We search for the biaxial strain in the (001) plane that brings the density of Bi2Sb2Te3S3 (R3m) to 6.555 g/cm³. The tolerance is 0.008 g/cm³. All runs use PBE+D3(BJ) in VASP. Runs are possible only at 0, +1, +2 and +3 %.

We start at 0 %. The result is 6.718 g/cm³. The current value is too high. The next setting follows from physics, because stretching a crystal usually lowers its density. We choose +2 %. It yields 6.606 g/cm³. A linear estimate from the last two runs points to about +2.9 %. We run at +3 %, the closest setting available. The result is 6.556 g/cm³. The result lies within the tolerance. No further runs are needed.